# Searching crystals that contain phosphorus for a wanted effective electron mass

This entry records a search among 9 crystals that contain phosphorus for an effective electron mass of 0.882 mₑ, within 0.030 mₑ. I run PBE in Quantum ESPRESSO for one candidate at a time. From earlier calculations I already have the minimum direct gap for every candidate, listed below.

```
candidate          minimum direct gap (eV)
Sr4P2O (I4/mmm)                      1.300
Sr2SbPO6 (Fm-3m)                     3.050
AlIn5P6 (Pm)                         0.744
MgSiP2 (I-42d)                       1.377
InP3O9 (Cc)                          4.402
Cs3GaP2 (C2/c)                       1.186
Al3In2As3P2 (R3m)                    0.729
Li5PS4Cl2 (Amm2)                     2.771
K3PSe2S2 (Fmm2)                      2.139
```

For crystals that contain phosphorus, earlier results suggest that the effective electron mass is mostly larger when the minimum direct gap is larger. I pick the next candidate with this in mind. Starting with Al3In2As3P2, I obtain an effective electron mass of 0.078 mₑ. To bring the value up I go to a larger minimum direct gap: Li5PS4Cl2 at 2.771 eV gives 1.243 mₑ. The last two results define a straight line that reaches the target at a minimum direct gap of about 2.138 eV. Of the candidates not yet calculated, K3PSe2S2 (2.139 eV) is closest, and its result is 0.899 mₑ. That matches the target of 0.882 mₑ, so the search ends here after three runs.